# The biaxial strain in its plane at which Bi2Sb4Te9 (single layer) reaches a given ionisation energy

Question: at which biaxial strain in its plane does the ionisation energy of Bi2Sb4Te9 (single layer) reach 5.094 eV, within 0.020 eV? Calculations with HSE06@PBE in GPAW answer it. The geometries come from an earlier relaxation with PBE. Only the following settings are available: -2, -1, 0, +1 and +2 %.

At 0 %, the first run gives 5.330 eV.
A second run is needed to find the direction, since the value is too high. At -2 % it gives 5.101 eV.
The result is close enough to the target 5.094 eV. No further run is needed.